Tuning the lattice parameter b of TiSi (Pnma) by pressure

This search varies the pressure for TiSi (Pnma). The target is a lattice parameter b of 3.590 Å, give or take 0.002 Å. The calculations use PBEsol in VASP. We can run at 0, 2.5, 5 and 7.5 GPa. No other settings are possible.

At 0 GPa, the first run yields 3.623 Å.

The current value is too high. The next setting follows from physics, because pressure usually shortens the lattice parameters. We choose 5 GPa. It yields 3.591 Å. This is within the tolerance of the target, 3.590 Å. The search ends here, after two runs.